Finding the pressure that gives AlRu (CsCl type) a chosen Fermi velocity

The task is to find the pressure at which the Fermi velocity of AlRu (CsCl type) reaches 6.15 ×10⁵ m/s, within 0.01 ×10⁵ m/s. We answer this with SCAN calculations in VASP. The workflow can run calculations only at 0, 2, 4 and 6 GPa.

The search begins with a run at 0 GPa, which gives 6.00 ×10⁵ m/s. The first run used the setting at one end of the available range, and its result was too low. That leaves only the settings on one side, so the workflow moves on to 2 GPa, which gives 6.07 ×10⁵ m/s. Drawing a straight line through the last two results, we expect the target near 4.3 GPa. We run the closest available setting, 4 GPa, and get 6.13 ×10⁵ m/s. The last step went the right way but not far enough, so the next run is at 6 GPa, further on. It gives 6.19 ×10⁵ m/s. At this point the search has run out of settings to try. The results for 4 GPa and 6 GPa, which sit next to each other, lie on either side of 6.15 ×10⁵ m/s, but both fall outside the tolerance. We report 4 GPa as the closest, with 6.13 ×10⁵ m/s, and note that linear interpolation would place the target near 4.7 GPa.